Search over strain along [100] under uniaxial stress for a target mean nearest-neighbour distance of In3Cu4Sn (Pmm2)

The question here is at which strain along [100] under uniaxial stress the mean nearest-neighbour distance of In3Cu4Sn (Pmm2) comes within 0.0010 Å of 2.6536 Å. I answered it with PBE calculations in VASP. Only the settings -2, -1, 0, +1 and +2 % are open to calculation here.

At 0 %, the first run gives 2.6583 Å. The value is too high. With a single run the direction is not yet clear, so I tried +1 % next, which gives 2.6534 Å. This is within the tolerance, so I ended the search here. Between the runs, an interpolation puts exactly 2.6536 Å at about +0.96 %.